Finding the thickness of a film with (11-20) faces that gives Ge3C (P6_3mc) the wanted mean nearest-neighbour distance

We want the thickness of a film with (11-20) faces at which Ge3C (P6_3mc) has a mean nearest-neighbour distance of 2.084 Å, within 0.004 Å. The calculations for this are done with PET-OMAD-S in UPET 0.3.1. We can only run the calculations at the following settings: 3.7, 5.5, 7.3 and 9.1 Å. Values in between are not available.

Our first run is at 5.5 Å. It gives 2.069 Å. Since the value is too low and we do not yet know which way to go, we add a run at 7.3 Å, which gives 2.074 Å. We moved in the right direction, but not far enough yet. The next run is at 9.1 Å, and it gives 2.083 Å. We have hit the target of 2.084 Å closely enough, so no more runs are needed. In total the search took three runs.